Out of 10 crystals of space group Cmm2, I want one whose mean nearest-neighbour distance comes to 2.10 Å within 0.02 Å. The calculations use PBE in VASP, and I do them for one candidate at a time.

The mean atomic mass is already known for every candidate and is listed below.

```
candidate,mean atomic mass (u)
W2SiGeO8,49.70
ZrHfTi2S8,51.83
Ti2Ta2CN,80.61
ZrGeSn2O8,44.11
Si5Sn2Pb,73.13
ZrHf2TiO8,52.01
HfGeSn2O8,51.38
Rb4MoSe2S2,73.32
NbAu3Te2S2,125.39
TiGeSn2O8,40.49
```

My choice follows a trend from earlier results for crystals of space group Cmm2: a higher mean atomic mass mostly means a larger mean nearest-neighbour distance. The first candidate is NbAu3Te2S2, with a mean nearest-neighbour distance of 2.49 Å. That is too high, so the next candidate should have a lower mean atomic mass. I chose Ti2Ta2CN, whose mean atomic mass is 80.61 u. It gives 2.11 Å. This is the crystal I was looking for, so the search ends here.